Solution: choosing the share of Ge replaced by Se that gives GeO2 (rutile) its wanted maximum gap near the Fermi level

Question: which share of Ge replaced by Se gives GeO2 (rutile) a maximum gap near the Fermi level of 1.95 eV, within 0.04 eV? It is answered by runs with r2SCAN in the unnamed code. Only the following settings are available: 0, 6.25, 12.5 and 25 %.

Run one is made at 6.25 % and gives 2.16 eV. That is too high, and one run alone does not show which way to go, so a second run is made at 12.5 %. It gives 2.07 eV. A straight line through the last two runs reaches the target at about 20.8 %. The nearest available setting is 25 %, which gives 1.86 eV. The target of 1.95 eV lies between the results for 12.5 % and 25 %, which are neighbouring settings, but neither result is within the tolerance. The closest is 25 %, with 1.86 eV. A straight line between the two results reaches the target at about 19.6 %.